The task is to find the biaxial strain in its plane at which the band gap of CdI2 (single layer) reaches 2.588 eV, within 0.007 eV. PBEsol calculations in GPAW provide the answer. The available runs cover 0, +1, +2 and +4 % and no settings in between.

The first run, at +1 %, gives 2.499 eV.
That lies below the target. One run cannot show which way to move, so the next run goes to 0 % and gives 2.454 eV.
That moves away from the target, so we switch to +2 % on the other side and get 2.536 eV.
A straight line through the last two runs reaches the target at about +3.3 %. The nearest available setting is +4 %, which gives 2.592 eV.
This is close enough to 2.588 eV to meet the tolerance, so no further runs follow.

All runs described so far appear in the table below in the order they were made.

| strain (%) | band gap (eV) |
|---|---|
| 1 | 2.499 |
| 0 | 2.454 |
| 2 | 2.536 |
| 4 | 2.592 |